## Finding a crystal with a chosen band gap among crystals that contain nitrogen

We have 10 crystals that contain nitrogen. We want one with a band gap of 0.435 eV, give or take 0.080 eV. Each candidate is calculated in turn, using r2SCAN+rVV10 in VASP. The crystal structures were relaxed beforehand, with PBEsol. Below is the known mean atomic mass of each candidate.

| candidate | structure | mean atomic mass (u) |
|---|---|---|
| Y3AlN4 | P3m1 | 43.7 |
| CsKY2Cd2N4 | I-42m | 63.1 |
| W4MoN5 | P-6m2 | 90.1 |
| MoN | NiAs type | 55.0 |
| TiMoCN | P4/mmm | 42.5 |
| YSc3InN5 | R3m | 40.9 |
| Ga3InBi2N6 | P31m | 68.8 |
| Ti2SiGeN4O2 | P1 | 28.4 |
| VWN2 | P-6m2 | 65.7 |
| Sc5Al2N7 | C2/m | 26.9 |

Here a rule from crystals that contain nitrogen helps. As the mean atomic mass goes up, the band gap mostly goes down in these crystals. We choose accordingly. We start with Sc5Al2N7. The result is 0.736 eV. Above the target, so the next candidate should have a higher mean atomic mass. Ti2SiGeN4O2, at 28.4 u, gives 2.839 eV. Ti2SiGeN4O2 did not behave as the rule of thumb predicts. Its result lies further from the target. So more than the mean atomic mass is at play. On to the next step. Since the value exceeds the target, the next candidate should have a higher mean atomic mass. This is VWN2, at 65.7 u, which yields 0.000 eV. A linear estimate gives a mean atomic mass of about 60.0 u. We choose CsKY2Cd2N4, whose mean atomic mass of 63.1 u is the closest remaining. The calculation gives 0.459 eV. This crystal is the one we were looking for.